Question: at which pressure does the mean nearest-neighbour distance of Zr2CrMo5N8 (P2/m) reach 2.1253 Å, within 0.0009 Å? Calculations with PBEsol in VASP 6.6.1 answer it. The set of possible settings is fixed. It consists of 0, 3, 6 and 9 GPa.

Start at 0 GPa. Result: 2.1313 Å. Because pressure usually brings the atoms closer together and the current value is too high, the next setting to try is 3 GPa. This yields 2.1254 Å. This lies within the tolerance. The search ends.